At which pressure does the volume per atom of Sc2GeTe2Se2 (R-3m) reach 24.3 Å³, within 0.1 Å³? We answer this with calculations using PBE+D3(BJ) in VASP 6.6.1. The available settings are 0, 1, 2, 3 and 4 GPa. Values between them cannot be run.

Run 1 is at 2 GPa and gives 25.5 Å³. The next run uses 4 GPa and gives 24.3 Å³. This choice follows from two facts: the value so far is too high, and pressure lowers the volume per atom. This result is within the tolerance, and the search ends after two runs.